**Finding the strain along [010] under uniaxial stress that gives CaTi2PbO6 (Pmm2) a chosen minimum direct gap**

This part searches for a value of the strain along [010] under uniaxial stress that brings the minimum direct gap of CaTi2PbO6 (Pmm2) to 2.817 eV. Results within 0.007 eV count as a match. The method is PBEsol, and the program is VASP 6.6.1. The calculations can only be done at -2.25, -1.5, -0.75 and 0 %.

A first run is made at 0 %. It gives 2.671 eV.

The first result, taken at the outermost setting, was under the target. The search can only move one way from there, so -0.75 % followed, giving 2.733 eV.

Following a straight line through the last two points, the target lies near -1.77 %. The next run is therefore at -1.5 %. It gives 2.780 eV.

I drew a straight line through the last two results. It meets the target at about -2.09 %. The nearest setting is -2.25 %, which gives 2.819 eV.

This is within the tolerance. The search is complete.